At which biaxial strain in the (001) plane would the volume per atom of MnCr2O4 (spinel) come to 10.353 Å³, within 0.020 Å³? We answered this with PBEsol runs in the unnamed code. Runs were possible only at -2, -1, 0, +1 and +2 %.

Starting at -2 %, we obtained 10.262 Å³. Because stretching a crystal usually gives it more volume, and the value so far was too low, we moved to -1 %. It gave 10.351 Å³. It was within the tolerance, so the search stopped there.